Among 13 crystals of three elements, a crystal is sought whose maximum zone-centre phonon frequency without LO shift equals 882.96 cm⁻¹, within 40.00 cm⁻¹. Each candidate is calculated in turn with PBEsol in the unnamed code. Earlier calculations give the mean nearest-neighbour distance of each candidate, as listed below.

| candidate | structure | mean nearest-neighbour distance (Å) |
|---|---|---|
| SrScC4 | C2/m | 1.6788 |
| SnSiO4 | F-43m | 1.6625 |
| Ti3CN | R3m | 2.0751 |
| ZrNbMo2 | P2/m | 2.7412 |
| Al3NiPt | P3m1 | 2.4693 |
| TiMoC2 | P-6m2 | 2.0604 |
| K3CeF6 | Fm-3m | 2.4983 |
| AlBiO3 | P6_3/mmc | 1.9648 |
| Zn2CdO3 | P3m1 | 1.9912 |
| Ti2NbN3 | I4/mmm | 2.0928 |
| Ba6Pd5O15 | R32 | 2.1354 |
| ZnPb2H6 | I4/mmm | 2.0330 |
| ZrVGe2 | P4/mmm | 2.5976 |

Earlier results for crystals of three elements show that those with a larger mean nearest-neighbour distance mostly have a lower maximum zone-centre phonon frequency without LO shift, and this guides the choice.

1. As a starting point, K3CeF6 is calculated, giving a maximum zone-centre phonon frequency without LO shift of 459.46 cm⁻¹.
2. Because the last result is too low, Ba6Pd5O15 is chosen next for its smaller mean nearest-neighbour distance, 2.1354 Å. It yields 606.89 cm⁻¹.
3. Too low a result leads to AlBiO3, a candidate with a smaller mean nearest-neighbour distance (1.9648 Å). The calculation gives 808.97 cm⁻¹.
4. A smaller mean nearest-neighbour distance is needed after this low result, and SrScC4, at 1.6788 Å, is calculated next, giving 1722.34 cm⁻¹.

The search ended without a match. Based on the results gathered and the rule that guided the search, the wanted crystal was expected to have a mean nearest-neighbour distance between 1.6788 Å and 1.9648 Å, yet none of the untried candidates fell within that range. The closest result was that of AlBiO3, at 808.97 cm⁻¹.